Setting the ionisation energy of MgZnO2 (Pmc2_1) by adjusting the thickness of a film with (010) faces

We want the thickness of a film with (010) faces at which MgZnO2 (Pmc2_1) has an ionisation energy of 5.402 eV, give or take 0.010 eV, and find it with r2SCAN in the unnamed plane-wave code. The set of possible runs is fixed: 5.6, 11.2, 16.8 and 22.4 Å.

We start at 22.4 Å, which gives 5.174 eV. With the first run at the end of the available range and its result too low, the search can only move one way. Next is 16.8 Å, which gives 5.175 eV.

The direction was right but the step too short. A run further on, at 11.2 Å, gives 5.184 eV. The result moved towards the target without reaching it, so 5.6 Å, further along, is next. It yields 5.398 eV. That is within the tolerance, and the search is complete.